# Finding the strain along [001] under uniaxial stress that gives ZrNbN2 (P4/mmm) the wanted volume per atom

The question is at which strain along [001] under uniaxial stress the volume per atom of ZrNbN2 (P4/mmm) reaches 11.277 Å³, within 0.010 Å³. We answer it with rev-vdW-DF2 calculations in CP2K. We can only run the calculation at a fixed set of settings, namely -1, 0, +1 and +2 %.

Our first setting is +1 %, and it gives 11.420 Å³. The current value is too high. It is known that stretching a crystal usually gives it more volume. Following that, the next setting is -1 %, with a result of 11.275 Å³. So the result falls within the tolerance, and the search is finished after two runs. For exactly 11.277 Å³, interpolation between the runs gives a setting of about -0.97 %.